Here we're looking for the pressure that gives AlNi (CsCl type) a volume per atom of 11.671 Å³, within 0.020 Å³. The calculations are done with PBE in SIESTA 5.4.2. Keep in mind that the choices are 0, 2.5, 5 and 7.5 GPa. We can't do a run at any other setting.

Starting at 0 GPa, we get 12.146 Å³. We know that pressure lowers the volume per atom. With the current value too high, the sensible next step is 5 GPa, and that gives 11.805 Å³. A straight line through the last two runs hits the target at about 7.0 GPa. The nearest setting we can use is 7.5 GPa, which gives 11.661 Å³. That lands inside the tolerance around the target of 11.671 Å³, so we stop.